## Search over pressure for a chosen change in volume per atom of FeCo9 (P-6m2)

The question here is which pressure brings the change in volume per atom of FeCo9 (P-6m2) to -0.86 %, within 0.10 %. I ran EAM in LAMMPS 22 Jul 2025 to find it. The available runs cover 1.5, 3, 4.5 and 6 GPa and nothing in between.

At 6 GPa the result is -3.07 %.

My first run used a setting at one end of the available range, and the value came out too low. That left only the settings on one side. I ran 3 GPa next, and it gave -1.60 %.

Drawing a straight line through the last two results puts the target at about 1.5 GPa. At 1.5 GPa, the nearest setting I can use, the result is -0.84 %.

This lies close enough to the target of -0.86 %, and I stopped after three runs.